The task is to find, among 9 crystals of space group P4mm, a crystal with a density of 3.120 g/cm³, to within 0.200 g/cm³. Each candidate is calculated separately with PBE in VASP. The mean atomic mass is already known for every candidate. It is listed below.

| candidate | mean atomic mass (u) |
|---|---|
| CsTiSi2 | 59 |
| HfCuSi3 | 65 |
| SiB6 | 13 |
| AlCu6 | 58 |
| Be6N | 10 |
| BeS2 | 24 |
| Al2GaP2 | 37 |
| NiGe3O4 | 43 |
| Ti3Te2Se | 80 |

In earlier results for crystals of space group P4mm, crystals with a higher mean atomic mass mostly show a higher density. The choice of candidate follows this trend.

Our first calculation is for HfCuSi3. The density is 6.528 g/cm³. The value is above the target. We therefore choose BeS2, which has a lower mean atomic mass of 24 u, and obtain 1.842 g/cm³. Following the straight line through the last two results leads to a mean atomic mass near 35 u. The best match left is Al2GaP2, at 37 u. Its value is 3.087 g/cm³. The result lies within the tolerance, so we have found the crystal we wanted after three runs.